Runs with PET-OMAD-S+D3(BJ) in UPET 0.3.1 are used to determine the strain along [11-20] under uniaxial stress at which SrMg2Bi2 (P-3m1) has a uniaxial stress of -1.3 GPa, within 0.1 GPa. Calculations are available only at -2.4, -1.2, +1.2 and +2.4 %.

The search begins at +2.4 %, which gives 1.3 GPa.

At this stage the result is too high. It is known that more stretching needs more tensile stress, so the search moved to +1.2 %, which gave 0.6 GPa.

A linear estimate from the last two runs puts the target at roughly -2.1 %. The closest setting available is -2.4 %, and it gives -1.3 GPa.

The result is within the tolerance, and no further runs are needed.

The runs discussed, in the order in which they were done:

\begin{tabular}{lr}
\hline
strain (\%) & uniaxial stress (GPa) \\
\hline
2.4 & 1.3 \\
1.2 & 0.6 \\
-2.4 & -1.3 \\
\hline
\end{tabular}